For CdSe (wurtzite), which thickness of a film with (10-10) faces gives a minimum direct gap of 1.15 eV, within 0.04 eV? We answer this with calculations in SIESTA 5.4.2, using WC. Only the settings 3.7, 7.5, 11.2 and 14.9 Å are available for calculation.

Starting at 3.7 Å, we obtain 1.96 eV. With the first setting already at the limit of the range and its result too high, every remaining candidate lies on one side. Next in line is 7.5 Å, with a result of 1.47 eV. We are closer but not yet there. A run further on, at 14.9 Å, yields 1.16 eV. The result falls within the tolerance, so no further runs are needed. In all, three runs were made.